## Choice of the strain along [0001] under uniaxial stress for a prescribed volume per atom of Be3Cd3SeS5 (P3m1)

The target is a volume per atom of 20.209 Å³ ± 0.010 Å³ for Be3Cd3SeS5 (P3m1). The strain along [0001] under uniaxial stress is varied and each setting is evaluated with r2SCAN in VASP 6.6.1. Calculations are available only at the following settings: -1, 0, +1 and +2 %.

The first setting, 0 %, yields 20.132 Å³.

The result so far is too low. Given that stretching a crystal usually gives it more volume, +1 % is chosen next and yields 20.202 Å³.

The target of 20.209 Å³ is thus reached within tolerance after two runs.